The aim here is to find the biaxial strain in the (001) plane that gives CoSi2 (fluorite) a density of 5.122 g/cm³, within 0.008 g/cm³. I ran the calculations with PBEsol in VASP. The settings are limited to -2, -1, 0, +1 and +2 %, so any run has to use one of them.

I began with a run at +2 % and got 5.011 g/cm³. The current value is too low. Stretching a crystal usually lowers its density, so I chose +1 % as the next setting. It gave 5.056 g/cm³.

Drawing a straight line through the last two results, I expected the target near -0.5 %. The closest setting I could use was 0 %, which gave 5.098 g/cm³. A straight line through the last two runs reaches the target at about -0.6 %. The nearest setting available is -1 %, and it gave 5.136 g/cm³. No setting met the tolerance. The target of 5.122 g/cm³ lies between the results for -1 % and 0 %, which are neighbouring settings, but neither result is close enough. The closer of the two is -1 %, at 5.136 g/cm³. A straight line between the two results reaches the target at about -0.6 %.